The search covers 14 crystals of space group P-3m1 for a Fermi velocity of 9.665 ×10⁵ m/s, within 0.200 ×10⁵ m/s. Each candidate is run separately with WC in SIESTA 5.4.2. Earlier calculations already provide the mean nearest-neighbour distances of the candidates, shown here:

| candidate | mean nearest-neighbour distance (Å) |
|---|---|
| NbMoN2 | 2.185 |
| CuPtSn2 | 2.671 |
| ZrMoN2 | 2.215 |
| InAgSn2 | 2.875 |
| AlAuSn2 | 2.750 |
| WMoN2 | 2.171 |
| CuPtSb2 | 2.683 |
| InCu3 | 2.570 |
| CuPdSb2 | 2.690 |
| LiTiS2 | 2.476 |
| TiCuS2 | 2.453 |
| CuAuSn2 | 2.681 |
| GeSn | 2.637 |
| AuSn2Bi | 2.949 |

Among crystals of space group P-3m1, those whose mean nearest-neighbour distance is larger have mostly shown a higher Fermi velocity in earlier results. The search uses this as a guide. The search starts with NbMoN2, which gives 6.130 ×10⁵ m/s. To go up, the next choice is LiTiS2, whose mean nearest-neighbour distance of 2.476 Å is larger. It gives 3.848 ×10⁵ m/s. Against the rule of thumb, LiTiS2 lands further from the target. The mean nearest-neighbour distance alone does not decide the result, and the search continues. To go up, the next choice is AuSn2Bi, whose mean nearest-neighbour distance of 2.949 Å is larger. It gives 9.551 ×10⁵ m/s. This is the crystal that was wanted, and the search ends.